**The band gap of crystals that contain silicon and the choice of a candidate**

Which of 8 crystals that contain silicon has a band gap of 1.383 eV, within 0.100 eV? The band gap is calculated with PBE+D3 in CP2K, one candidate at a time. The structures used were those relaxed previously with PBE, a separate method. Each candidate's mean atomic mass is known beforehand and given in the table.

```
candidate   structure  mean atomic mass (u)
SrAl2Si2        P-3m1                    40
Si7SnC8           R3m                    26
SiO2           I4/mmm                    20
Li2MgSi2O6        R-3                    17
BaSrSi4        C222_1                    56
SiC          wurtzite                    20
Ge2SiN4           R3m                    33
SiGe3O8            C2                    31
```

The choice is guided by earlier results for crystals that contain silicon: in these, a higher mean atomic mass mostly accompanies a smaller band gap.

The calculation for BaSrSi4, the first candidate, gives a band gap of 0.000 eV. The result falls short of the target, so the search turns to a lower mean atomic mass. With SrAl2Si2, whose mean atomic mass is 40 u, the value is 0.000 eV. The value lies below the target. The next candidate has a lower mean atomic mass: SiGe3O8, at 31 u, which gives 3.626 eV. From a straight line through the last two points, a mean atomic mass of about 37 u is expected to meet the target. Ge2SiN4 comes closest at 33 u and gives 1.873 eV. Status: no match. Wanted mean atomic mass: between 33 u and 40 u, as inferred from the results so far and the search rule. Untried candidates in that range: none. Closest result: Ge2SiN4, 1.873 eV.